To find a crystal among 12 films with (100) faces with a density of states near the Fermi level of 0.330 states/eV per atom to within 0.030 states/eV per atom, sequential r2SCAN calculations were carried out in the unnamed plane-wave code.

The mean nearest-neighbour distance of each candidate, known from earlier calculations, is listed below.

| candidate | crystal structure | film | mean nearest-neighbour distance (Å) |
|---|---|---|---|
| LaMg2Zn2(100) | – | 9 Å, La at the surface | 2.733 |
| Ta6Nb(100) | C2/m | 5.1 Å | 2.715 |
| Ni2PtRu3(100) | Pmma | 7.4 Å | 2.474 |
| Hf2TiN3(100) | P2_1/m | 5.4 Å | 2.010 |
| BaPtSi3(100) | I4mm | 11.0 Å | 2.620 |
| LaMg4ScZn4(100) | – | 9 Å, Sc at the surface | 2.692 |
| LaYMg4Zn4(100) | – | 9 Å, Y at the surface | 2.716 |
| Al4CoNiRu2(100) | I4/mmm | 10.4 Å | 2.478 |
| ThOsSi3(100) | I4mm | 12.6 Å | 2.503 |
| Ca2CuCl2O2(100) | I4/mmm | 5.7 Å | 2.301 |
| RuB2(100) | Pmmn | 14.3 Å | 1.906 |
| Nb8Sn(100) | I4/mmm | 9.8 Å | 2.735 |

The selection relied on a trend observed earlier for films with (100) faces: where the mean nearest-neighbour distance was larger, the density of states near the Fermi level was mostly higher as well.

First, 1.132 states/eV per atom was obtained for Nb8Sn(100). Since the value exceeded the target, the next candidate was chosen with a smaller mean nearest-neighbour distance. The calculation for Ca2CuCl2O2(100) (2.301 Å) yielded 0.318 states/eV per atom. The result met the target of 0.330 states/eV per atom within the tolerance, and this crystal was taken as the one sought.